The question is which of 13 films that contain antimony has an ionisation energy of 6.751 eV, within 0.020 eV. We calculate the ionisation energy one candidate at a time with LDA in GPAW. The geometries were taken as relaxed with r2SCAN, a different method from the one used for these results. Here is the band gap of each candidate, taken from earlier calculations:

```
candidate          crystal structure                     film  band gap (eV)
Li2InSbSe4(100)                I-4m2                    5.6 Å          0.790
Al3BiSbAs(11-20)                P3m1                    4.3 Å          1.558
Al3SbAs2(110)                      –  12 Å, Sb at the surface          0.488
Ga3Sb2As(100)                  I-4m2                    8.5 Å          0.401
Ga2InSbAs2(11-20)               P3m1                    6.4 Å          0.330
AlGa2SbAs2(11-20)               P3m1                    8.2 Å          0.866
AlIn2Sb3(11-20)                 P3m1                    6.8 Å          0.267
BSbO4(100)                       I-4                    7.2 Å          2.645
Ga3Sb2P(100)                    Imm2                    8.3 Å          0.806
AlSb(11-20)                 wurtzite                   13.0 Å          1.046
AlGa2Sb2As(11-20)               P3m1                    4.2 Å          1.321
AgSbSe(010)                     Pnma                    4.3 Å          0.417
GaIn2SbAs2(100)                 Imm2                    8.6 Å          0.843
```

Among films that contain antimony, those with a larger band gap mostly have a higher ionisation energy as well, judging by earlier results. That shapes which candidate we try.

For the first candidate, AlSb(11-20), the ionisation energy is 5.127 eV.

Since the value is too low, we try Al3BiSbAs(11-20), which has a larger band gap of 1.558 eV. Result: 5.187 eV.

Too low. Next is BSbO4(100), whose band gap is larger at 2.645 eV, and it gives 6.750 eV.

This is the crystal we were looking for, so the search stops after three runs.